The task: find the strain along [0001] under uniaxial stress at which SiC (wurtzite) has a transverse strain of -0.127 %, to within 0.030 %. We compute with MACE-MPA-0 in MACE 0.3.16. Only -3, -1.5, +1.5 and +3 % are available as settings for the runs.

We start at -3 % and obtain 0.323 %.
The current result is too high. We use the fact that a crystal that is stretched in one direction usually shrinks across it and choose +1.5 % as the next setting. This run gives -0.128 %.
This matches the target -0.127 % within the tolerance, so no further run is needed. The search uses two runs.